## Search over biaxial strain in the (0001) plane for a chosen c-axis product of resistivity and mean free path of Ta2C (CdI2 type)

Question: at which biaxial strain in the (0001) plane does the c-axis product of resistivity and mean free path of Ta2C (CdI2 type) reach 21.8 ×10⁻¹⁶ Ω m², within 0.1 ×10⁻¹⁶ Ω m²? Answered with PBEsol calculations in VASP. Runs are limited to -3.6, -2.4, -1.2 and 0 %.

At 0 % the calculation gives 21.4 ×10⁻¹⁶ Ω m².

First run at an extreme setting: the value is too low. All remaining settings lie on one side of it. Next is −1.2 %, with a result of 21.8 ×10⁻¹⁶ Ω m².

This meets the target within the tolerance, and no further runs are needed.